Search over pressure for GeSiC2 (C2/m). Target lattice parameter c: 6.9522 Å within 0.0060 Å. Each run is a PBE+D3 calculation in CP2K. The available settings are 0, 1.5, 3 and 6 GPa. No others can be run.

Starting point: 3 GPa. Result: 6.9250 Å. Pressure usually shortens the lattice parameters. The value so far is too low. So 1.5 GPa is tried next. It gives 6.9526 Å. The value is within the tolerance. The target was 6.9522 Å. Runs made: two runs.